**Tuning the mean nearest-neighbour distance of Mg2SiGeN4 (Pc) by share of Mg replaced by Zn**

We ask at which share of Mg replaced by Zn the mean nearest-neighbour distance of Mg2SiGeN4 (Pc) reaches 1.8611 Å, within 0.0004 Å. PBE calculations in VASP 6.6.1 answer this. Calculations are available only at 0, 25, 50, 75 and 100 %.

The first run, at 0 %, gives 1.8700 Å. The search began at an end of the available settings. That result exceeds the target. The next candidate is 25 %, on the only side left. It yields 1.8678 Å.

This moves toward the target but falls short. At 50 %, further on, the result is 1.8641 Å. The last two runs suggest, by a straight line, about 70 %. The closest setting we can use is 75 %. It yields 1.8609 Å. It matches the target of 1.8611 Å within the tolerance. No further runs are needed.

The table below lists all runs in the order in which they were made.

| share replaced (%) | mean nearest-neighbour distance (Å) |
|---|---|
| 0 | 1.8700 |
| 25 | 1.8678 |
| 50 | 1.8641 |
| 75 | 1.8609 |